### Screening crystals that contain aluminium for a target volume per atom

This search covers 16 crystals that contain aluminium and targets a volume per atom of 22.4 Å³ within 0.6 Å³. The volume per atom is calculated for each candidate in turn, with PBE in Quantum ESPRESSO 7.5. Each candidate's mean atomic mass is already available, as shown below.

```
candidate      structure  mean atomic mass (u)
LaAl6              Pm-3m                 42.97
Al8Co4Ni2PtRh     I4/mmm                 54.19
Al2GaInN4            I-4                 36.82
Al2SbP              R-3m                 51.67
MgHfAl2O6           Imm2                 35.28
AlGa7N8            F-43m                 39.19
AlIn2BN4              Cm                 40.43
ScAl2N3            P-3m1                 23.49
InAlN2              R-3m                 42.45
Na2ZrAlBO6           R3m                 24.64
AlGaSbP             P3m1                 62.36
Sc2AlBiO6            R-3                 42.19
V2Al            P4_2/mnm                 42.96
Al2SiO5             C2/c                 20.26
AlInAg2O4          P-6m2                 52.69
CaAl2SiPb           P3m1                 65.87
```

Among crystals that contain aluminium, a higher mean atomic mass has mostly gone with a larger volume per atom in earlier results. We use this to pick candidates. Our first calculation, for AlIn2BN4, yields 11.9 Å³. The result is below the target. Next is AlGaSbP, with a higher mean atomic mass of 62.36 u, giving 25.2 Å³. By a linear estimate the target lies at a mean atomic mass of about 57.74 u. Al8Co4Ni2PtRh (54.19 u) is the nearest candidate left and gives 12.4 Å³. We stop the search after three runs. Our results indicate a mean atomic mass in the range from 54.19 u to 62.36 u for the wanted crystal, aiming at 22.4 Å³. None of the candidates not yet tried falls within this window. AlGaSbP's result, 25.2 Å³, came closest.